It is to be found which of 15 crystals of space group Cmmm that contain oxygen reaches a shear modulus of 63 GPa to within 3 GPa. For this, MACE-MPA-0 calculations in MACE 0.3.16 are run on one candidate at a time. The formation energy of each candidate, as known from earlier calculations, is listed in the following table.

```
candidate     formation energy (eV/atom)
ZrGe3O8                            −2.13
YTaO4                              −3.32
MgSb2O6                            −1.87
BiSbS2O2                           −0.59
BaSr2Ta3O9                         −3.01
NbTlO4                             −1.87
Bi4TeSO4                           −1.04
TaSeO                              −1.57
SrLiNb2O6                          −2.73
Sr3HfTa2O9                         −3.17
Ba2SrHf2TiO9                       −3.43
NbAsO4                             −1.96
SiGeS2O2                           −0.98
ZrHf2NbO8                          −3.36
BaSrHf2O6                          −3.52
```

The selection is guided by a trend seen in earlier results for crystals of space group Cmmm that contain oxygen: where the formation energy is higher, the shear modulus is mostly lower.

A first calculation was made for BaSrHf2O6, giving 94 GPa.

Since the result was too high, ZrGe3O8 was chosen next for its higher formation energy of −2.13 eV/atom. A value of 104 GPa was obtained.

Contrary to the rule of thumb, ZrGe3O8 gave a value further from the target, which shows that the formation energy does not decide the matter alone. The search was then continued. Since the result was too high, SiGeS2O2 was chosen next for its higher formation energy of −0.98 eV/atom. A value of 58 GPa was obtained.

A straight line through the last two results puts the target at a formation energy of about −1.10 eV/atom. Of the remaining candidates, Bi4TeSO4 comes nearest (−1.04 eV/atom), and it gave 21 GPa.

With Bi4TeSO4, the result moved in the wrong direction, contrary to the rule of thumb. The formation energy alone is evidently not decisive, and the search was carried on. Since the result was too low, NbAsO4 was chosen next for its lower formation energy of −1.96 eV/atom. A value of 65 GPa was obtained.

The result matches the target, 63 GPa, and this crystal is accepted. The search is completed after five runs.